Using VASP and PBE, the density of 12 crystals that contain phosphorus is calculated one candidate at a time until a value of 5.265 g/cm³ within 0.300 g/cm³ is found.

The mean atomic mass is already known for each candidate and is listed below.

| candidate | mean atomic mass (u) |
|---|---|
| Hg6AsP (P-6m2) | 163.68 |
| Ta2AsP (P-6m2) | 116.95 |
| AlGaIn8As8P2 (Pm) | 83.83 |
| Al2Ga2BP5 (R3m) | 35.91 |
| WMoAsP (Pmm2) | 96.42 |
| AlGa2BiP4 (Pm) | 62.41 |
| V2AsPO8 (Amm2) | 27.98 |
| CoCuP (P-62m) | 51.15 |
| CaCo2P2 (I4/mmm) | 43.98 |
| Ca2Li2AsP (Pmm2) | 33.32 |
| Ca4BiPO (I4mm) | 59.47 |
| Al2In3Sb4P (R3m) | 91.64 |

Among crystals that contain phosphorus, a higher mean atomic mass has mostly gone with a higher density in earlier results. The choice of candidate is guided by this.

Calculation of the first candidate, Ta2AsP, yields 11.591 g/cm³.

As the last value lies above the target, Al2Ga2BP5, with a lower mean atomic mass of 35.91 u, follows. It yields 3.129 g/cm³.

A linear estimate from the last two results places the target at a mean atomic mass near 56.37 u. The closest remaining candidate is Ca4BiPO, at 59.47 u, which yields 3.976 g/cm³.

From a straight line through the two most recent points, a mean atomic mass of about 95.32 u is expected to meet the target. Among those left, WMoAsP (96.42 u) is nearest, and its result is 10.341 g/cm³.

By linear estimate, the target corresponds to a mean atomic mass of about 66.95 u. The next candidate is therefore AlGa2BiP4, whose mean atomic mass is 62.41 u. It gives 4.460 g/cm³.

A higher mean atomic mass is sought because the last value is too low. The candidate AlGaIn8As8P2 (83.83 u) is taken and gives 5.003 g/cm³.

This result is close enough to 5.265 g/cm³, and the crystal is taken as the one sought. In total, six runs were made.